### How to pick, from films that contain oxygen, a crystal with a given band gap

Our question is which of 16 films that contain oxygen has a band gap of 5.41 eV, allowing a tolerance of 0.20 eV. We calculate the band gap with PBE in CP2K 2026.2, one candidate after another. Before we start, it helps to look at what earlier calculations tell us. The following table gives the mean nearest-neighbour distance for each candidate.

```json
[
  {"candidate": "InAgO2(10-10)", "crystal structure": "R-3m", "film": "4.8 Å", "mean nearest-neighbour distance (Å)": 2.0836},
  {"candidate": "MgGeO3(10-11)", "crystal structure": "R-3", "film": "8.2 Å", "mean nearest-neighbour distance (Å)": 1.8800},
  {"candidate": "HfO2(101)", "crystal structure": "P4_2/nmc", "film": "8.8 Å", "mean nearest-neighbour distance (Å)": 2.0405},
  {"candidate": "CdO(110)", "crystal structure": "–", "film": "8 Å, Cd at the surface", "mean nearest-neighbour distance (Å)": 2.3193},
  {"candidate": "TaNO(001)", "crystal structure": "P2_1/c", "film": "10.1 Å", "mean nearest-neighbour distance (Å)": 1.9597},
  {"candidate": "GeO2(001)", "crystal structure": "I4_1/amd", "film": "9.1 Å", "mean nearest-neighbour distance (Å)": 1.9151},
  {"candidate": "Nb2O5(010)", "crystal structure": "Pmmn", "film": "12.9 Å", "mean nearest-neighbour distance (Å)": 1.8661},
  {"candidate": "LaTaO4(100)", "crystal structure": "I-4m2", "film": "4.0 Å", "mean nearest-neighbour distance (Å)": 1.9722},
  {"candidate": "Al2Ge2O7(001)", "crystal structure": "C2/c", "film": "4.6 Å", "mean nearest-neighbour distance (Å)": 1.7087},
  {"candidate": "TiO2(010)", "crystal structure": "Pnma", "film": "7.5 Å", "mean nearest-neighbour distance (Å)": 1.8254},
  {"candidate": "CaTi2O5(010)", "crystal structure": "Pmmn", "film": "17.6 Å", "mean nearest-neighbour distance (Å)": 1.8918},
  {"candidate": "CeO2(111)", "crystal structure": "fluorite", "film": "9.3 Å", "mean nearest-neighbour distance (Å)": 2.3542},
  {"candidate": "CO2(0001)", "crystal structure": "P3_121", "film": "7.7 Å", "mean nearest-neighbour distance (Å)": 1.3439},
  {"candidate": "Si2Ge2PN3O2(100)", "crystal structure": "–", "film": "10 Å, P at the surface", "mean nearest-neighbour distance (Å)": 1.7438},
  {"candidate": "Ir5S2O8(100)", "crystal structure": "–", "film": "11 Å, S at the surface", "mean nearest-neighbour distance (Å)": 2.0054},
  {"candidate": "ZrHfO4(010)", "crystal structure": "Cmmm", "film": "3.5 Å", "mean nearest-neighbour distance (Å)": 2.0554}
]
```

For films that contain oxygen, earlier results suggest that a larger mean nearest-neighbour distance usually goes together with a smaller band gap. This gives us a useful hint about which candidate to try next.

Our first choice is MgGeO3(10-11). Its band gap turns out to be 1.97 eV. The result is too low. Following our rule, we turn to CO2(0001), which has a smaller mean nearest-neighbour distance of 1.3439 Å, and obtain 5.34 eV. So this is the crystal we were looking for, with a result close enough to 5.41 eV. The search took two runs.